The goal is to find, among 11 crystals of space group Cm, a crystal whose volume per atom is 9.15 Å³ to within 0.70 Å³. The volume per atom was computed with MACE-MPA-0 in MACE, candidate by candidate. The table lists the mean atomic mass of each candidate, which was known beforehand:

| candidate | mean atomic mass (u) |
|---|---|
| CuAgGeSe3 | 80.2 |
| ZrSn2Pb3O9 | 72.9 |
| Ga3In2As3P2 | 72.6 |
| Sc2Ga3InN6 | 41.5 |
| GaIn4Sb4N | 103.0 |
| Al3In2CuO8 | 35.9 |
| Co8Si7Ge | 46.3 |
| Zn2InAgSe4 | 83.7 |
| ZnBeO2 | 26.6 |
| ZnHg3Se4 | 122.9 |
| TaNbAs4 | 95.6 |

For crystals of space group Cm, earlier results suggest that those with a higher mean atomic mass mostly have a larger volume per atom too. That helps narrow down which candidate to try.

1. The first calculation is for Co8Si7Ge. It gives 11.83 Å³.
2. That's too high, so next is a crystal with a lower mean atomic mass: Al3In2CuO8, at 35.9 u. It gives 11.37 Å³.
3. Since the result is above the target, I picked a crystal with a lower mean atomic mass, ZnBeO2 with 26.6 u, and got 9.40 Å³.

This one meets the target of 9.15 Å³, so the search ends here after three runs.